**Search over pressure for a target volume per atom of LaScAl2O6 (P4/mmm)**

The aim was to find the pressure that brings the volume per atom of LaScAl2O6 (P4/mmm) to 9.96 Å³, within 0.03 Å³. I calculated it with PBE in GPAW 26.7.0. Only the settings 0, 5, 10 and 15 GPa are open to calculation here.

The first run, at 0 GPa, gives 10.45 Å³.
So far the value is too high. Since pressure lowers the volume per atom, I moved to 10 GPa, which gives 9.98 Å³.
This is within the tolerance, so I ended the search here.